We ask at which pressure the maximum atomic spin moment of MnTe (NiAs type) reaches 3.75 μB, within 0.02 μB, and answer with r2SCAN calculations in VASP. Before these calculations, we relax the crystal structures with PBEsol. Runs are available at 0, 2, 4 and 6 GPa and at no other setting.

At 0 GPa, the first calculation yields 4.11 μB. With the first run at an end setting already too high, the search continues in the one direction left open. It tries 2 GPa and obtains 4.01 μB.

The last two runs define a straight line that hits the target at about 7.2 GPa. We calculate at the nearest available setting, 6 GPa, which gives 3.75 μB. This is within the tolerance, so the search ends.